The aim is to determine the pressure for which Sn2SeS (Amm2) attains a lattice parameter a of 4.252 Å, within a tolerance of 0.003 Å. The calculations are carried out in the unnamed code with rVV10. Calculations are available only at the following settings: 0, 0.5, 1 and 2 GPa.

A first calculation at 0 GPa returns 4.267 Å. So far the result is too high. It is known that pressure usually shortens the lattice parameters. The search therefore moves to 0.5 GPa, which yields 4.253 Å. The target is thus met at 0.5 GPa, with a value of 4.253 Å. The search took two runs.